# Screening crystals of four elements for a prescribed mean nearest-neighbour distance

We search 9 crystals of four elements for a mean nearest-neighbour distance of 2.66 Å within 0.02 Å. The mean nearest-neighbour distance of each candidate is calculated separately with PBEsol in VASP.

For all candidates, the mean atomic mass is known in advance, as listed below.

| candidate | structure | mean atomic mass (u) |
|---|---|---|
| V3Co2RuSi3 | Imm2 | 51 |
| TaNbMoP3 | P3m1 | 77 |
| AlGaAsP | I2_12_12_1 | 51 |
| CsGeI2Br | Pmmm | 108 |
| MnCoPdPt5 | Pmm2 | 149 |
| CrFeAsP | P3m1 | 53 |
| Mg3Be3Cd2S8 | Cmm2 | 36 |
| Zr2Nb2CN3 | R-3m | 53 |
| La2HfPbO6 | P4/mmm | 76 |

We rely on a trend found in earlier results for crystals of four elements. A higher mean atomic mass there mostly comes with a larger mean nearest-neighbour distance. This trend informs which candidate to try. Starting with AlGaAsP, the result is 2.39 Å. The result is below the target. A higher mean atomic mass is chosen next: La2HfPbO6, with 76 u, which gives 2.24 Å. The value for La2HfPbO6 went the wrong way. This shows that the mean atomic mass is not the only factor. Since the value is too low, MnCoPdPt5 is taken next for its higher mean atomic mass of 149 u. The result is 2.67 Å. This crystal is the one that was sought. Its value matches the target of 2.66 Å within the tolerance.